# Which of the crystals of space group I4/m that contain nitrogen has the wanted shear modulus

Goal: among 10 crystals of space group I4/m that contain nitrogen, find one whose shear modulus is 145.7 GPa within 0.9 GPa. Method: PET-OMAD-S calculations in UPET 0.3.1, one candidate after another.

Each candidate's formation energy is known from earlier calculations. The values are:

```
candidate,formation energy (eV/atom)
Nb4CN4,-0.9926
YIn4N5,-0.2614
Sc4AlN5,-1.8824
HfNb4N5,-1.3840
Sc4InN5,-1.6200
Y4HfN5,-1.9234
ZrTi4N5,-1.9253
Hf5CN4,-1.7979
ZrHf4N5,-1.9475
YAl4N5,-1.2799
```

To decide which candidate to try, we use what is known about crystals of space group I4/m that contain nitrogen. Earlier results show that those with a higher formation energy mostly have a lower shear modulus.

Starting with Nb4CN4, we obtain 140.2 GPa.

The value is short of the target, so a crystal with a lower formation energy comes next. For YAl4N5, with -1.2799 eV/atom, the result is 144.6 GPa.

Linear estimate: a formation energy of about -1.3517 eV/atom. Nearest candidate left: HfNb4N5, with -1.3840 eV/atom. Result: 142.3 GPa.

Here the rule of thumb fails. The result for HfNb4N5 moved away from the target, so the formation energy is not the whole story. We keep searching. To raise the result, we choose a lower formation energy. The candidate Sc4InN5 (-1.6200 eV/atom) gives 134.6 GPa.

Against the expected tendency, Sc4InN5 moved the result away from the target. The formation energy alone does not determine the outcome. The search goes on. To raise the result, we choose a lower formation energy. The candidate ZrTi4N5 (-1.9253 eV/atom) gives 145.8 GPa.

The result lies within the tolerance around the target, which makes this crystal the answer to the search.